**A target minimum direct gap among crystals of three elements**

The target is a minimum direct gap of 0.901 eV, with a tolerance of 0.200 eV. We compute candidates from 12 crystals of three elements one after the other, using rSCAN in VASP. The crystal structures stem from an earlier relaxation with r2SCAN. The candidates and their known mean atomic mass are:

```json
[
  {"candidate": "Al6Sb5As (Cm)", "mean atomic mass (u)": 70.47},
  {"candidate": "AgReO4 (I4_1/a)", "mean atomic mass (u)": 59.68},
  {"candidate": "AlGa3Sb4 (P3m1)", "mean atomic mass (u)": 90.40},
  {"candidate": "ZrSi3O8 (P-4m2)", "mean atomic mass (u)": 25.29},
  {"candidate": "InBP2 (R3m)", "mean atomic mass (u)": 46.89},
  {"candidate": "SrCu2O2 (I4_1/amd)", "mean atomic mass (u)": 49.34},
  {"candidate": "Al2SiO5 (Cmcm)", "mean atomic mass (u)": 20.26},
  {"candidate": "K3BiCl6 (Fm-3m)", "mean atomic mass (u)": 53.90},
  {"candidate": "NaSbO3 (R-3)", "mean atomic mass (u)": 38.55},
  {"candidate": "AlIn2As3 (P3m1)", "mean atomic mass (u)": 80.23},
  {"candidate": "Cs2PdI6 (Fm-3m)", "mean atomic mass (u)": 125.96},
  {"candidate": "Li7NbAs4 (C2/c)", "mean atomic mass (u)": 36.76}
]
```

Among crystals of three elements, a higher mean atomic mass has mostly gone together with a smaller minimum direct gap in earlier results, and the search makes use of this.

The first candidate is AlGa3Sb4, and its minimum direct gap comes out as 0.409 eV. Since the result is too low, we go to a lower mean atomic mass: AlIn2As3, at 80.23 u, gives 0.645 eV. A straight line through the last two results puts the target at a mean atomic mass of about 69.20 u. Among the remaining candidates Al6Sb5As comes nearest (70.47 u), and it gives 1.196 eV. We end the search after three runs with no crystal found. Applied to the values obtained, the rule that guides the search requires a mean atomic mass between 70.47 u and 80.23 u. All untried candidates lie outside this window. The closest value is AlIn2As3's, 0.645 eV.